We searched 9 point defects in crystals that contain lead for a substitution energy of -2.952 eV within 0.050 eV, calculating one candidate at a time with rev-vdW-DF2 in CP2K 2026.2. The table lists the distance to the site's neighbours of each candidate, taken from earlier calculations.

| candidate | crystal structure | defect | mean distance to neighbours (Å) |
|---|---|---|---|
| Pb3TeSeS | P3m1 | Bi-doped, cell of 24 atoms | 3.237 |
| GePb | zinc blende | As-doped, cell of 32 atoms | 2.840 |
| Pb3SeS2 | I4/mmm | Cl-doped, cell of 30 atoms | 3.191 |
| Sn3PbTe4 | Cmmm | Sb-doped, cell of 32 atoms | 3.171 |
| Pb2Bi2Te5 | P-3m1 | In-doped, cell of 36 atoms | 2.941 |
| PbS | rock salt | Se-doped, cell of 32 atoms | 3.076 |
| Pt3Pb | Cu3Au type | Al-doped, cell of 32 atoms | 2.797 |
| La4Pb3 | I-43d | Ga-doped, cell of 28 atoms | 3.363 |
| PbTe | rock salt | Cd-doped, cell of 32 atoms | 3.163 |

The choice is guided by earlier results for point defects in crystals that contain lead: where the distance to the site's neighbours is larger, the substitution energy is mostly higher.

Starting with Ga-doped La4Pb3, the substitution energy comes out as 0.559 eV.

Too high. Next is As-doped GePb, with the smaller distance to the site's neighbours of 2.840 Å, giving -0.180 eV.

Above the target, hence Al-doped Pt3Pb next, whose distance to the site's neighbours of 2.797 Å is smaller. Result: -2.965 eV.

That is within tolerance. This crystal is the one looked for, and the search ends.